### Finding the biaxial strain in the plane normal to [001] that gives BeS (zinc blende) a target shortest interatomic distance

Here I determine, with PBE calculations in the unnamed code, the biaxial strain in the plane normal to [001] at which BeS (zinc blende) has a shortest interatomic distance of 2.107 Å within 0.002 Å. The available settings are -3, -2, -1.5, -0.5, 0, +0.5, +1, +1.5, +2.5 and +3 %, and I have no runs between them.

The run at 0 % comes first and gives 2.111 Å. So far the result is too high, and stretching a crystal usually moves its atoms apart. I therefore tried -3 % next and got 2.086 Å.

A linear estimate from the last two runs puts the target near -0.48 %, so I run at -0.5 %, the closest available setting. It gives 2.107 Å. That is close enough to the target of 2.107 Å, and the search ends here.